Calculations with HSE06 in the unnamed code were run one candidate at a time to find which of 13 crystals of space group P6_3/mmc gives a minimum direct gap of 2.25 eV within 0.10 eV. The table below records the mean nearest-neighbour distance of each candidate, as obtained in earlier calculations.

| candidate | mean nearest-neighbour distance (Å) |
|---|---|
| YCuO2 | 1.9343 |
| BaO | 2.6108 |
| Si | 2.3506 |
| ScInS2 | 2.7314 |
| BaAgP | 2.8777 |
| MgCN2 | 1.4650 |
| ZnWN2 | 2.1274 |
| MgWN2 | 2.1207 |
| AlCuO2 | 1.8729 |
| LiNbO2 | 2.1140 |
| CaCuAs | 2.6579 |
| Mg3N2 | 2.0635 |
| AlAgO2 | 1.9658 |

Earlier results for crystals of space group P6_3/mmc showed that those with a larger mean nearest-neighbour distance mostly had a smaller minimum direct gap. This trend was used to choose the next candidate. The initial candidate, YCuO2, yielded a minimum direct gap of 4.07 eV. Since the value exceeded the target, BaO was chosen for its larger mean nearest-neighbour distance of 2.6108 Å. The result was 3.51 eV. The value was above the target. ScInS2 followed, with a larger mean nearest-neighbour distance of 2.7314 Å, and yielded 2.20 eV. The requirement was met, and no further crystals were examined.